Calculations with CHGNet 0.3.0 in the chgnet package are used to determine the strain along [1-100] under uniaxial stress at which BaSi2 (CdI2 type) has a mean nearest-neighbour distance of 2.7243 Å, to within 0.0008 Å. It should be kept in mind that the calculations were restricted to -3, -2, -1 and 0 %.

The first run, at -1 %, gives 2.7336 Å. The current value is too high, and the physics offers a clear guide here: stretching a crystal usually moves its atoms apart. Following this, the search turns to -2 %, where the value is 2.7266 Å. That moved toward the target without reaching it. Continuing in the same direction to -3 % gives 2.7225 Å. It is not possible to reach 2.7243 Å within the tolerance with the available settings. The two neighbouring settings -3 % and -2 % give results on either side of it, the closer being -3 % at 2.7225 Å. Taking a straight line between them, the target would correspond to about -2.6 %.